The aim is to find, among 12 crystals of four elements, a crystal whose Debye temperature equals 819.9 K to within 10.0 K. Candidates are evaluated successively by MACE-MPA-0 calculations with MACE 0.3.16.

The following table gives the volume per atom of the candidates, taken from previous calculations.

```
candidate    structure  volume per atom (Å³)
HfTiPb2O6         Imm2                  13.8
Mg2ZnCdS4           Pm                  23.1
ZrHf4C4N           R3m                  12.5
TiSiGe2O8         Pmmn                   9.5
ScHf2NbO8         Cmm2                  12.5
AlInCdO4           R3m                  12.7
Li5HfAs2N       P4/mmm                  14.7
Pd3Pt3Si2Ge        P-6                  15.0
RbSn2Sb3O12        R-3                  17.4
GaIn2Sb2P        I-4m2                  30.6
Ba2BiPO6         Fm-3m                  14.1
Co2Pt5IrSi8         Cm                  14.3
```

Earlier results for crystals of four elements show that those with a larger volume per atom mostly have a lower Debye temperature. This tendency guides the choice of candidates. The first candidate is Mg2ZnCdS4, with a calculated Debye temperature of 294.3 K. The result being too low, the search proceeds to TiSiGe2O8, whose volume per atom of 9.5 Å³ is smaller. It returns 814.6 K. This identifies the crystal sought, and no further candidates need to be examined.